**Search over biaxial strain in the (001) plane for a target minimum direct gap in NaTi2BiO6 (P4mm)**

Our aim was to locate the biaxial strain in the (001) plane at which NaTi2BiO6 (P4mm) has a minimum direct gap of 2.791 eV, allowing a deviation of 0.007 eV, and we did this through a series of r2SCAN calculations in GPAW. All calculations start from structures that had previously been relaxed with LDA. The calculations could only be carried out at 0, +0.5, +1 and +1.5 %, so the answer has to be read from these settings.

A first run at +0.5 % yielded 2.898 eV. The result lay too high. To learn which way to move, we ran a second calculation at +1 %, giving 2.843 eV.

Following a straight line through the previous two results, we expected to meet the target at about +1.47 %. The closest available setting, +1.5 %, gave 2.796 eV. Since this is within the tolerance, the search was complete.

The following table gathers the runs covered so far and keeps them in the order in which they were done.

| strain (%) | minimum direct gap (eV) |
|---|---|
| 0.5 | 2.898 |
| 1 | 2.843 |
| 1.5 | 2.796 |